Target density across crystals that contain sulfur

Among 10 crystals that contain sulfur, one with a density of 4.70 g/cm³, within 0.10 g/cm³, is sought. Each candidate gets a separate WC calculation in SIESTA 5.4.2.

The mean atomic mass is already known for every candidate:

| candidate | structure | mean atomic mass (u) |
|---|---|---|
| Zr2HfTiS8 | P-42m | 55.44 |
| AlAuSeS | Pmn2_1 | 83.75 |
| Cu2HgGeTe2S2 | Fmm2 | 89.95 |
| SnPb3Se2S2 | Pmm2 | 120.30 |
| Hg5Se4S | I-4m2 | 135.09 |
| Zn3CdS4 | Cm | 54.60 |
| MgZn2Se2S | P3m1 | 57.51 |
| Zn4TeSe2S | Pmm2 | 72.39 |
| Cu2SeS | P3m1 | 59.53 |
| HfSn3S8 | R-3m | 65.92 |

In earlier results for crystals that contain sulfur, those with a higher mean atomic mass mostly have a higher density. The choice of candidate follows this trend. The first candidate is AlAuSeS, with a density of 7.16 g/cm³. Above the target. Next is Zn3CdS4, whose mean atomic mass is lower at 54.60 u, giving 4.34 g/cm³. A linear estimate gives a mean atomic mass of about 58.32 u for the target. Among those left, MgZn2Se2S with 57.51 u is closest, and its value is 5.26 g/cm³. Too high, so the search moves to a lower mean atomic mass and takes Zr2HfTiS8 (55.44 u), which yields 4.72 g/cm³. With this result, the crystal sought is found after four runs.